**Finding the biaxial strain in the (0001) plane at which Co3Pt2 (P-3m1) reaches a given volume per atom**

The task is to determine at which biaxial strain in the (0001) plane the volume per atom of Co3Pt2 (P-3m1) comes to 12.420 Å³ within 0.020 Å³. Each run is a PBEsol calculation in GPAW. Only the settings -1.5, -0.75, 0, +0.75 and +1.5 % are open to calculation, so the search proceeds over this list alone.

At 0 %, the starting point, the result is 12.670 Å³. So far the value is too high. Since stretching a crystal usually gives it more volume, the next setting should lie on the side that corrects this, and we therefore try −1.5 %, which gives 12.425 Å³. This falls within the tolerance, and with it the search ends after two runs in all.